## Finding the biaxial strain in the (001) plane that gives AlGa2InO6 (Cm) a chosen in-plane stress

What biaxial strain in the (001) plane brings the in-plane stress of AlGa2InO6 (Cm) to -3.2 GPa? We accept anything within 0.4 GPa and find it with SevenNet-l3i5 calculations in SevenNet. The settings we can run are -1.6, -0.8, +0.8 and +1.6 %, and those are the only ones available to us.

A first run at +0.8 % gives 1.9 GPa. The value so far is too high. We know that more stretching needs more tensile stress, so the next setting should be on the side this points to. That is -0.8 %, and it gives -1.8 GPa.

Putting a straight line through the last two results puts the target at roughly -1.41 %. The closest setting is -1.6 %, and there we get -3.4 GPa. That is within the tolerance of the target, so the search ends here.